I am searching for the biaxial strain in the (001) plane that brings the strain normal to the plane of PdIrSi2 (Pmn2_1) to 1.79 %, within 0.30 %. Each run is an r2SCAN calculation in VASP. My runs have to be done at one of -3, -1.5, +1.5 and +3 %.

Run 1 at -3 %: 2.68 %.
Result is too high. From physics, a crystal that is stretched in a plane usually gets thinner across it. Next I ran -1.5 %, and it gave 1.30 %.
I found no setting that works. Between the adjacent settings -3 % and -1.5 % the result passes through 1.79 %, but neither run is within tolerance. The nearer one is -1.5 % at 1.30 %. Drawing a straight line between the two results, I would expect the target at roughly -2.0 %.